Which of 12 crystals of space group Pm has a maximum zone-centre phonon frequency without LO shift of 532.6 cm⁻¹, within 30.0 cm⁻¹? To find out, the maximum zone-centre phonon frequency without LO shift was calculated for one candidate after another with PET-OMAD-S in UPET 0.3.1. The table below lists the mean nearest-neighbour distance of each candidate, taken from earlier calculations.

| candidate | mean nearest-neighbour distance (Å) |
|---|---|
| PdPtGe | 2.503 |
| Cd2Pb6Se5S3 | 2.910 |
| AlGa3In4N8 | 1.999 |
| Hf3Si5Ge4C4 | 2.105 |
| SiGeSn4P8 | 2.386 |
| YAlIn2N4 | 2.040 |
| ZrSi2GeO8 | 1.837 |
| Ga3In5Sb5P3 | 2.560 |
| Al6AsN5 | 1.932 |
| HfTiTa2Si8 | 2.515 |
| CdHg3Te2Se2 | 2.692 |
| PtIrSiGe | 2.427 |

Among crystals of space group Pm, previous results show that the maximum zone-centre phonon frequency without LO shift is mostly lower where the mean nearest-neighbour distance is larger, so the choice was guided by the mean nearest-neighbour distance.

For the first candidate, AlGa3In4N8, the maximum zone-centre phonon frequency without LO shift is 691.9 cm⁻¹.

Since the result is too high, I moved to Hf3Si5Ge4C4, whose mean nearest-neighbour distance is larger at 2.105 Å, and this gives 899.1 cm⁻¹.

Contrary to the rule of thumb, Hf3Si5Ge4C4 is further from the target, so other factors besides the mean nearest-neighbour distance must play a part. The search continues. Since the result is too high, I moved to Ga3In5Sb5P3, whose mean nearest-neighbour distance is larger at 2.560 Å, and this gives 309.5 cm⁻¹.

Based on a straight line through the last two results, the mean nearest-neighbour distance needed is about 2.388 Å. The closest remaining candidate is SiGeSn4P8 (2.386 Å), giving 527.8 cm⁻¹.

With 527.8 cm⁻¹, SiGeSn4P8 is close enough to 532.6 cm⁻¹, and the search finished after four runs.